Finding a crystal with a chosen density among crystals of space group R3m that contain oxygen

Which of 9 crystals of space group R3m that contain oxygen has a density of 4.2 g/cm³, within 0.1 g/cm³? We calculate the density for one candidate at a time. Each run uses SevenNet-0 in SevenNet. The mean atomic mass is already known for each candidate. The table lists it.

\begin{tabular}{lr}
\hline
candidate & mean atomic mass (u) \\
\hline
InCuO2 & 52.59 \\
BaHfO2 & 86.95 \\
SrCaIr3O8 & 64.03 \\
ScFeSb2O6 & 44.03 \\
ScZnAlO4 & 28.76 \\
ZnAlGaO4 & 32.30 \\
MgAl3GaCdO8 & 29.67 \\
GaCuO2 & 41.32 \\
AlCuO2 & 30.63 \\
\hline
\end{tabular}

Earlier data on crystals of space group R3m that contain oxygen help here. In these, the density is mostly higher where the mean atomic mass is higher. This tells us which candidate to try.

1. We begin with MgAl3GaCdO8, which gives 4.7 g/cm³.
2. Too high. We move to a lower mean atomic mass and choose ScZnAlO4 (28.76 u). The result is 4.3 g/cm³.

This crystal meets the tolerance. The search ends after two runs.